# Searching crystals of space group R3m for a wanted maximum zone-centre phonon frequency without LO shift

Which of these 10 crystals of space group R3m has a maximum zone-centre phonon frequency without LO shift of 553.4 cm⁻¹, within 20.0 cm⁻¹? The maximum zone-centre phonon frequency without LO shift is calculated with CHGNet 0.3.0 in the chgnet package, one candidate at a time. The mean atomic mass is already known for every candidate and is listed below.

| candidate | mean atomic mass (u) |
|---|---|
| AlInP2 | 51 |
| AlInAs2 | 73 |
| NaCNO | 16 |
| ScGaN2 | 36 |
| GeTe | 100 |
| Hg2TeSe | 152 |
| Zn2TeSe | 84 |
| ZnHgSeS | 94 |
| Cd2TeSe | 108 |
| MgGaInO4 | 39 |

For crystals of space group R3m, earlier results point to a rule: a higher mean atomic mass usually means a lower maximum zone-centre phonon frequency without LO shift. That guides the choice of candidates. We start with Hg2TeSe, which gives 101.7 cm⁻¹. Too low. We move to a lower mean atomic mass and try Cd2TeSe (108 u), which gives 127.1 cm⁻¹. That is too low, so next comes a crystal with a lower mean atomic mass: Zn2TeSe, at 84 u. It gives 165.9 cm⁻¹. Since that is too low, we pick AlInP2, whose mean atomic mass is lower at 51 u. Its result is 287.5 cm⁻¹. The result is below the target, so the next candidate should have a lower mean atomic mass. ScGaN2, with 36 u, comes out at 554.3 cm⁻¹. This is the crystal the search was after, found after five runs.